# A screen of crystals of space group R3m for a chosen minimum direct gap

Which of 12 crystals of space group R3m has a minimum direct gap of 1.87 eV, within 0.06 eV? The minimum direct gap is calculated for one candidate at a time with HSE03 in VASP. The calculations start from structures that had been relaxed with PBE+D3(BJ). The following table gives the mean atomic mass, which is known for all candidates.

```
candidate,mean atomic mass (u)
Al2TeSe,65.13
MoAsF,63.29
BiSbTe3,142.71
Ga2TeSe,86.50
BiSbTeSe2,123.26
SbAsTeSe2,96.44
Sb2Te2S,106.16
Al2SeS,41.25
MoSeS,68.99
AlSbTeSe2,86.86
In2TeSe,109.05
ZnPbSe2,107.63
```

The choice of the next candidate follows a tendency seen in earlier results for crystals of space group R3m, where a higher mean atomic mass mostly goes with a smaller minimum direct gap.

Starting with AlSbTeSe2, we obtain a minimum direct gap of 0.47 eV. Because this is too low, the search moves to Al2SeS, a crystal with a lower mean atomic mass of 41.25 u. Its result is 3.06 eV. From the last two results, a linear estimate suggests a mean atomic mass of about 62.21 u. We therefore calculate MoAsF, whose mean atomic mass of 63.29 u is the closest left, and obtain 1.95 eV. A linear estimate from the last two results places the target near a mean atomic mass of 64.88 u. The closest remaining candidate is Al2TeSe (65.13 u), which yields 1.86 eV. This crystal is therefore the one that was sought, and the search ends after four runs.